**Data on CsO2 (I4/mmm): pressure and the resulting lattice parameter a**

Runs with PBEsol in GPAW are used to find the pressure at which CsO2 (I4/mmm) has a lattice parameter a of 4.133 Å, to within 0.010 Å. Calculations are available only at the following settings: 0, 2, 4 and 6 GPa.

The first run, at 0 GPa, gives 4.324 Å. It is known that pressure usually shortens the lattice parameters. With the current value too high, the next run therefore uses 2 GPa and returns 4.211 Å.

Drawing a straight line through the last two results gives about 3.4 GPa for the target. The run is made at 4 GPa, the nearest available setting, and yields 4.131 Å. This is within the tolerance, and the search ends after three runs.

The complete record of these runs follows, arranged in the order in which they were performed.

| pressure (GPa) | a (Å) |
|---|---|
| 0 | 4.324 |
| 2 | 4.211 |
| 4 | 4.131 |